Searching gallium vacancies for a wanted defect formation energy

Which of 11 gallium vacancies has a defect formation energy of 2.934 eV, within 0.200 eV? I calculated the defect formation energy for one candidate at a time, using MACE-MPA-0 in MACE 0.3.16.

Below is the outward shift of the neighbours of each candidate, taken from earlier calculations.

| candidate | crystal structure | defect | mean outward shift of neighbours (Å) |
|---|---|---|---|
| Mn2Al2GaGe | P4mm | Ga vacancy, cell of 23 atoms | 0.0 |
| Ti4GaBiC2 | P-6m2 | Ga vacancy, cell of 31 atoms | 0.0 |
| GaAl3N4 | C222 | Ga vacancy, −2.4% biaxial strain in the (110) plane, cell of 31 atoms | 0.1 |
| GaSb | zinc blende | Ga vacancy, cell of 31 atoms | -0.3 |
| ZnAl2Ga2Pt | R3m | Ga vacancy (4-fold site), cell of 23 atoms | -0.1 |
| AlGa4As5 | R3m | Ga vacancy (site 3 of 4), cell of 29 atoms | -0.2 |
| AlGaIn2P4 | Pmm2 | Ga vacancy, cell of 31 atoms | -0.1 |
| Ga2CdO4 | spinel | Ga vacancy, cell of 27 atoms | 0.3 |
| Ga4AsP3 | P-43m | Ga vacancy, cell of 31 atoms | -0.2 |
| Ga5CuSe8 | P-42m | Ga vacancy (site 2 of 2), cell of 27 atoms | 0.1 |
| Ga3InN4 | P6_3mc | Ga vacancy, cell of 31 atoms | 0.1 |

The choice of candidates rests on earlier results for gallium vacancies: those with a larger outward shift of the neighbours mostly have a higher defect formation energy.

The first candidate is the Ga vacancy in GaAl3N4, with a defect formation energy of 6.962 eV. Above the target. The Ga vacancy in AlGa4As5 has a smaller outward shift of the neighbours, -0.2 Å, and gives 2.745 eV. This crystal is the one being sought, so the search ends after two runs.